We search for the biaxial strain in the (001) plane that brings the density of ZrHf3Te3Se5 (Pm) to 8.02 g/cm³ within 0.03 g/cm³, using PBE+D3(BJ) in VASP 6.6.1. Runs are available at -4.5, -3, -1.5 and 0 % and at no other setting.

The first run, at 0 %, gives 7.47 g/cm³.

It is known that stretching a crystal usually lowers its density. As the present result is too low, the search continues with -1.5 % and finds 7.64 g/cm³.

The last two runs define a straight line that hits the target at about -4.9 %. We calculate at the nearest available setting, -4.5 %, which gives 8.02 g/cm³.

With this the search reaches 8.02 g/cm³ within the tolerance and stops.